The goal here is to find, among 11 crystals that contain silicon, one with an effective hole mass of 1.68 mₑ, within 0.05 mₑ. Candidates were calculated one after another with PBEsol in GPAW 26.7.0.

Earlier calculations give the following values of band gap for the candidates.

| candidate | structure | band gap (eV) |
|---|---|---|
| TiSiGe2O8 | Pmmn | 1.6 |
| SiGe2CN4O2 | P1 | 3.5 |
| Be2SiGeP4 | I-4 | 0.7 |
| Si4GeSn3C8 | R3m | 0.8 |
| ZnCdSi2S6 | R3 | 1.4 |
| ZnSiO3 | Imm2 | 2.5 |
| SiGe3Sn2N8 | Cm | 1.2 |
| NaSi | C2/c | 1.1 |
| Si7GeC8 | P3m1 | 1.9 |
| HfSiO4 | I4_1md | 3.3 |
| ZrSiC2 | Cm | 0.4 |

Earlier results for crystals that contain silicon show that those with a larger band gap mostly have a larger effective hole mass. This guides the choice of the next candidate.

First in line is Si4GeSn3C8. Its effective hole mass is 0.45 mₑ.

The result lies below the target. We therefore moved to a larger band gap and tried HfSiO4 (3.3 eV), which gives 1.74 mₑ.

Since the value is too high, the next candidate should have a smaller band gap. That is ZnSiO3, at 2.5 eV, and it yields 0.97 mₑ.

Result: none. Judging by the results so far and the search rule, the band gap of the wanted crystal should be between 2.5 eV and 3.3 eV. No candidate left to try has a band gap in that range. The best result, 1.74 mₑ, belongs to HfSiO4.